# Which biaxial strain in the plane normal to [001] brings KZnF3 (cubic perovskite) to the set minimum direct gap

Goal: find the biaxial strain in the plane normal to [001] at which the minimum direct gap of KZnF3 (cubic perovskite) reaches 5.73 eV, within 0.01 eV. Calculations with PBEsol in the unnamed code answer this. The settings open to us are limited to -3, -2.4, -1.8, -0.6 and 0 %.

Starting at 0 %: 5.52 eV.

First run at an end of the range: too low. Remaining settings all lie on one side, and -0.6 % is next, with 5.58 eV.

Right direction, but too short a step. Going further, to -2.4 %, gives 5.73 eV.

Target reached within the tolerance after three runs, so no further runs are needed.